Question: for which strain along [100] under uniaxial stress is the volume per atom of Zn2SeS (Cm) equal to 20.76 Å³, within 0.01 Å³? I settle it with calculations at the PBEsol level in VASP 6.6.1. Runs are only possible at -1, -0.5, 0, +0.5 and +1 %.

My first calculation is at 0 %, and the result is 20.79 Å³. So far the value is too high. From physics, stretching a crystal usually gives it more volume. I therefore continue with -1 %, and the result is 20.71 Å³. A straight line through the last two runs reaches the target at about -0.37 %. The nearest available setting is -0.5 %, which gives 20.75 Å³. With this I have met the target of 20.76 Å³ after three runs.